## Adjusting biaxial strain in its plane to reach a specified band gap in MnBi2Te4 (single layer)

The aim is to find the biaxial strain in its plane at which MnBi2Te4 (single layer) has a band gap of 0.45 eV, within 0.01 eV. Each run is a PBEsol calculation in GPAW 26.7.0. The choice of setting is restricted to -0.8, 0, +0.8 and +1.6 %.

The first run, at 0 %, gives 0.50 eV. Too high. To find the direction, a second run follows at +1.6 %, giving 0.61 eV. A straight line through the last two runs reaches the target at about -0.73 %. The nearest available setting is -0.8 %, which gives 0.44 eV. This is within the tolerance, and the search ends after three runs.